The task is to find the pressure at which the minimum direct gap of Al2O3 (R-3c) reaches 9.379 eV, within 0.040 eV. We answer it with G0W0@PBE calculations in VASP. The geometries were taken from an earlier relaxation with PBEsol, a method different from the one used here. Here the available settings are 0, 5, 10 and 15 GPa, and results exist for no others.

At 0 GPa, the first run gives a value of 8.837 eV. We started at one end of the available settings, and the value there is too low. Only the settings on the opposite side can help, so the next run uses 10 GPa and yields 9.388 eV. With this result inside the tolerance, the search is finished. By interpolation between the runs, the exact target of 9.379 eV corresponds to about 9.84 GPa.